Looking through crystals of two elements for a given maximum zone-centre phonon frequency without LO shift

We want a crystal with a maximum zone-centre phonon frequency without LO shift of 1938.98 cm⁻¹, give or take 20.00 cm⁻¹, from a set of 9 crystals of two elements. Each candidate gets its own SevenNet-l3i5 calculation in SevenNet. For reference, the table below gives the mean nearest-neighbour distance of the candidates, taken from earlier calculations.

```
candidate   structure  mean nearest-neighbour distance (Å)
CuO         rock salt                                 2.12
Cu3Ag2           R-3m                                 2.61
Al3Co      Cu3Au type                                 2.68
TiAl            P-3m1                                 2.80
Al3Mo          I4/mmm                                 2.69
V3Mo           P4/mmm                                 2.64
BeH2           P3_121                                 1.43
Al2O3           P-4m2                                 1.95
Al4Co            R-3m                                 2.58
```

We can use a trend seen before in crystals of two elements: a larger mean nearest-neighbour distance mostly comes with a lower maximum zone-centre phonon frequency without LO shift. It points to the next candidate.

First up is TiAl, with a maximum zone-centre phonon frequency without LO shift of 346.58 cm⁻¹.

That is below the target. A crystal with a smaller mean nearest-neighbour distance should help, so Al2O3 (1.95 Å) is next, giving 831.57 cm⁻¹.

The value falls short, so we pick BeH2, with a smaller mean nearest-neighbour distance of 1.43 Å. Its result is 1950.17 cm⁻¹.

This is the crystal we were looking for, so the search stops here.